So here's the problem: for MnAu2 (I4/mmm), what thickness of a film with (001) faces gives a net spin moment per atom of 1.423 μB, to within 0.005 μB? We'll work it out with PBEsol calculations in Quantum ESPRESSO. The set of possible runs is limited to 4.3, 8.6, 12.9 and 17.2 Å.

The first run, at 4.3 Å, gives 1.484 μB.
So the opening run was at the edge of the range, and it gave too high a value. There is no room to go further out, which means every remaining candidate is on one side. We take 8.6 Å next and get 1.421 μB.
That is within the tolerance, so the search ends here, after two runs.